Search over strain along [100] under uniaxial stress for a given volume per atom of Ba2Ca2Zn3HgO8 (P4/mmm)

For Ba2Ca2Zn3HgO8 (P4/mmm), the volume per atom depends on the strain along [100] under uniaxial stress. Runs with PET-OMAD-S in UPET 0.3.1 find the strain along [100] under uniaxial stress that gives 15.015 Å³, within 0.005 Å³. Only the settings -0.8, 0, +0.8 and +1.6 % can be computed.

Start at 0 %. The run gives 15.047 Å³.

Result so far: too high. From physics, stretching a crystal usually gives it more volume. The search therefore continues with −0.8 %, which gives 15.016 Å³. This matches 15.015 Å³ within the tolerance. The search stops after two runs.